A crystal with the wanted minimum direct gap among crystals that contain lead

Which of 15 crystals that contain lead has a minimum direct gap of 1.243 eV, to within 0.100 eV? I answer it with HSE06@PBE in GPAW, one candidate after another. These values use structures that I first relax with rVV10. Each candidate's mean atomic mass, already known beforehand, is in the table below.

| candidate | structure | mean atomic mass (u) |
|---|---|---|
| ZnPbS2 | P6_3mc | 84 |
| PbBr2 | CdI2 type | 122 |
| PbBr2 | R-3m | 122 |
| Pb2SeS | Amm2 | 131 |
| Pb4TeSeSO | Pm | 135 |
| Pb4Te2SeS | Pm | 149 |
| HgPbSe2 | P3m1 | 141 |
| MgPbSe2 | P3m1 | 97 |
| LaNbPb2O6 | Pmm2 | 74 |
| SnPbTeSe | R3m | 133 |
| PbO | P4/nmm | 112 |
| GePb3O4 | Cm | 95 |
| SiPb2N2Cl2 | C2/m | 77 |
| ZnPbSe2 | P3m1 | 108 |
| MgPbTeSe | R3m | 110 |

I let earlier results for crystals that contain lead guide the choice. In those, the minimum direct gap is mostly smaller where the mean atomic mass is higher. SiPb2N2Cl2 goes first, at 3.097 eV. That is too high, so I take a crystal with a higher mean atomic mass next: PbBr2 (CdI2 type), whose mean atomic mass is 122 u. It gives 3.230 eV. PbBr2 (CdI2 type) breaks the rule of thumb and lands further from the target. The mean atomic mass is only part of it. Since the result lies above the target, I pick Pb4Te2SeS, whose mean atomic mass is higher at 149 u. It gives 0.864 eV. From the last two results, a straight line gives about 145 u for the mean atomic mass. I take HgPbSe2 (141 u), the nearest candidate left, and get 1.289 eV. This meets the target 1.243 eV within the tolerance, and the search ends with this crystal.